Calculations with PET-MAD-S 1.6 in UPET are used to find the biaxial strain in the (100) plane at which the strain normal to the plane of YSc2AlN4 (C2) is 0.402 %, within 0.060 %. Runs can be performed at -1.5, -0.75, +0.75 and +1.5 % and at no other settings.

At -1.5 %, the first calculation yields 0.594 %. The current value is too high. It is known that a crystal that is stretched in a plane usually gets thinner across it. The search therefore moves to -0.75 %, which yields 0.292 %. The search ends without a suitable setting. Although 0.402 % lies between the results for the adjacent settings -1.5 % and -0.75 %, both fall outside the tolerance. The nearer result is that for -0.75 %, 0.292 %, and a straight line between the two reaches the target at about -1.02 %.